At which biaxial strain in the (0001) plane does the volume per atom of ZrTiS4 (P-3m1) reach 20.45 Å³, within 0.04 Å³? Calculations with SevenNet-0+D3(BJ) in SevenNet 0.13.0 answer this. Results can be obtained at 0, +1, +2 and +3 % only.

The search starts at 0 %. The result is 19.91 Å³.

So far the value is too low. It is known that stretching a crystal usually gives it more volume. This points to +2 % as the next setting. The result is 20.43 Å³.

The result is close enough to the target. No further runs are needed.